# HfS2 (CdI2 type): finding the pressure that gives a target minimum direct gap

The aim is to find the pressure at which the minimum direct gap of HfS2 (CdI2 type) reaches 2.64 eV, within 0.03 eV. Calculations with MN12-SX in VASP are used to answer this. All crystals were first relaxed with HSE06+D3, and the calculations were then performed on the relaxed structures. Only the settings 0, 2, 4 and 8 GPa were available for the runs.

Starting from 0 GPa, the first result is 2.90 eV. The opening run sat at one end of the available settings, and the value it produced was too high. The remaining candidates all lie on one side, so 4 GPa comes next. Its result is 2.65 eV. Since this falls within the tolerance, the search is finished.